We sought the pressure at which Al6Cu2Ru (I4/mmm) had a lattice parameter a of 4.027 Å, within 0.003 Å, and answered the question with r2SCAN in VASP. Only the settings 0, 1.5, 3 and 4.5 GPa were open to calculation.

A first run was made at 0 GPa. It gave 4.064 Å. The value obtained so far was too high. Since pressure usually shortens the lattice parameters, the next run used 1.5 GPa, which gave 4.045 Å. A straight line through the two most recent runs met the target at roughly 2.9 GPa. Since 3 GPa was the nearest available setting, it was taken next. It gave 4.028 Å. This lay within the tolerance of the target, and the search ended there after three runs.